This entry documents a search for the pressure at which SrSe (rock salt) attains a density of 5.01 g/cm³ (tolerance 0.03 g/cm³), using PBEsol in VASP. The search is restricted to the computed settings, namely 0, 2, 4 and 6 GPa.

The search begins at 0 GPa, where the result is 4.63 g/cm³.
As pressure raises the density, and the value obtained so far was too low, the search continued with 4 GPa. The result was 4.99 g/cm³.
As the result falls within the tolerance, the search is complete.